In this part I wanted to find out at which strain along [100] under uniaxial stress the mean nearest-neighbour distance of In2PBr (Pmn2_1) reaches 2.6703 Å, within 0.0004 Å. To answer this I ran calculations with PBE+D3(BJ) in VASP. I could only run the calculations at -1.5, 0, +1.5 and +3 %.

For a starting point I chose 0 %. This gave 2.6646 Å. The value so far was too low. Since stretching a crystal usually moves its atoms apart, I moved to +1.5 %, which gave 2.6675 Å. From a linear estimate based on the last two runs, the target should be at about +2.9 %. I ran the closest available setting, +3 %, and got 2.6703 Å. Since this lies within the tolerance, I took it as the final result and stopped.